The aim was to find which of 13 films that contain hafnium had an ionisation energy of 5.6 eV, within 0.1 eV. The ionisation energy was calculated with PBEsol in the unnamed plane-wave code for one candidate at a time.

Previously calculated values of the mean nearest-neighbour distance for the candidates were as follows.

```
candidate          crystal structure                    film  mean nearest-neighbour distance (Å)
ThHfSi2O8(100)                 I-4m2                   6.9 Å                                 1.73
Ba2HfO4(001)                  I4/mmm                   6.7 Å                                 2.30
HfNiGe(110)             half-Heusler                   8.2 Å                                 2.43
HfPtGe2(100)                  Pmn2_1                   3.8 Å                                 2.53
Sr2HfRuO6(100)                  I4/m                   5.6 Å                                 2.03
HfSiO4(110)                 I4_1/amd                   9.3 Å                                 1.72
Hf2N2O(100)                     C2/m                   4.4 Å                                 2.03
Hf2VSi3C6(11-20)                   –  10 Å, V at the surface                                 1.91
La2MgHfSO5(11-20)                  –  11 Å, S at the surface                                 2.13
ZrHfO4(001)                  P-42_1m                  19.3 Å                                 2.02
Hf2CN4(10-11)                  P-3m1                   8.5 Å                                 1.71
Sr2HfSiO6(110)                 Fm-3m                  10.9 Å                                 1.96
HfCdO3(11-20)                    R3c                  11.0 Å                                 2.05
```

Earlier results for films that contain hafnium showed that those with a larger mean nearest-neighbour distance mostly had a lower ionisation energy, and this guided the choice of candidates.

ThHfSi2O8(100) was calculated first, and its ionisation energy was found to be 7.1 eV. As the value exceeded the target, the next candidate was ZrHfO4(001), whose mean nearest-neighbour distance was larger at 2.02 Å. The result was 5.6 eV. The target was met by ZrHfO4(001), with a value of 5.6 eV, after two runs.